Among 12 crystals that contain selenium, we seek one whose elastic constant C13 is 91.1 GPa, within 1.0 GPa. Calculations with PET-OMAD-S in UPET check the candidates one at a time. The volume per atom of every candidate is already known from earlier calculations. Here they are.

```json
[
  {"candidate": "Zn6Te3SeS2 (P-4m2)", "volume per atom (Å³)": 23.949},
  {"candidate": "CdPbSe2 (R-3m)", "volume per atom (Å³)": 25.184},
  {"candidate": "CsIn4Se3 (P4/mmm)", "volume per atom (Å³)": 33.088},
  {"candidate": "Sn2Pb5Se2S5 (R3m)", "volume per atom (Å³)": 25.891},
  {"candidate": "GaCdSbSe (R3m)", "volume per atom (Å³)": 28.317},
  {"candidate": "Sn2SeS3 (R-3m)", "volume per atom (Å³)": 23.662},
  {"candidate": "Zn3Be3Se5S (P3m1)", "volume per atom (Å³)": 19.116},
  {"candidate": "VSe (WC type)", "volume per atom (Å³)": 14.832},
  {"candidate": "Ga2HgSe4 (I-4)", "volume per atom (Å³)": 25.294},
  {"candidate": "Mg5Te3Se2 (R3m)", "volume per atom (Å³)": 30.325},
  {"candidate": "Pb8TeSeS6 (R-3m)", "volume per atom (Å³)": 26.948},
  {"candidate": "Zn3BeSeS3 (P3m1)", "volume per atom (Å³)": 18.659}
]
```

Among crystals that contain selenium, a larger volume per atom mostly goes with a lower elastic constant C13, according to earlier results. The search uses this to pick the next candidate. We start with Sn2Pb5Se2S5. The result is 44.8 GPa. That falls short. Next is VSe, whose volume per atom is smaller at 14.832 Å³. The calculation yields 91.8 GPa. That is close enough to 91.1 GPa. The search among the crystals ends here.